Calculations with PET-OMAD-S, run in UPET 0.3.1, are used to locate the share of Hf replaced by Ti at which the maximum zone-centre vibration frequency of Hf (fcc) comes to 190 cm⁻¹, with a tolerance of 1 cm⁻¹. Calculations are available at 0, 25, 75 and 100 % and at no other settings.

The search opens with a run at 25 %, which gives 141 cm⁻¹.

With only one value, and that one below the target, the direction of the next step is not yet known. A run at 100 % is therefore added, giving 190 cm⁻¹. This lies within the tolerance of the target, and the search ends after two runs.